We want the pressure at which Ti2Al12WMo (I4/mmm) has a mean nearest-neighbour distance of 2.6219 Å, to within 0.0030 Å, and we find it with PET-MAD-S 1.6 calculations in UPET 0.3.1. Only 0, 3, 6 and 9 GPa are available as settings for the runs.

At 0 GPa, the first calculation comes out at 2.6684 Å. With the current value too high, we can use a simple physical fact. Pressure usually brings the atoms closer together. Following this, the search moves to 3 GPa and obtains 2.6474 Å. A linear estimate from the last two runs points to about 6.6 GPa. The nearest setting we can use is 6 GPa, and it gives 2.6288 Å. That was a step the right way, but not a big enough one. At 9 GPa, further along, the result is 2.6124 Å. The search ends without a match. Settings 6 GPa and 9 GPa sit next to each other and bracket the target of 2.6219 Å, but both results miss it by more than the tolerance. Of the two, 6 GPa comes closer, with 2.6288 Å. Drawing a straight line between them puts the target at roughly 7.3 GPa.

The following table gathers the runs from start to finish, in the order they were made.

| pressure (GPa) | mean nearest-neighbour distance (Å) |
|---|---|
| 0 | 2.6684 |
| 3 | 2.6474 |
| 6 | 2.6288 |
| 9 | 2.6124 |